**Tuning the lattice parameter a of InBiS2 (P-6m2) by pressure**

For InBiS2 (P-6m2), we want the pressure at which its lattice parameter a equals 3.67 Å within 0.01 Å. Runs with PBEsol in VASP 6.6.1 settle this. Calculations were possible only at 0, 1.5, 3 and 6 GPa.

The search begins at 0 GPa, with a result of 3.82 Å.

The value so far is too high. Since pressure usually shortens the lattice parameters, the next setting should lie on the side that corrects this, so we try 3 GPa, which gives 3.67 Å.

That is close enough to the target of 3.67 Å, and the search stops after two runs.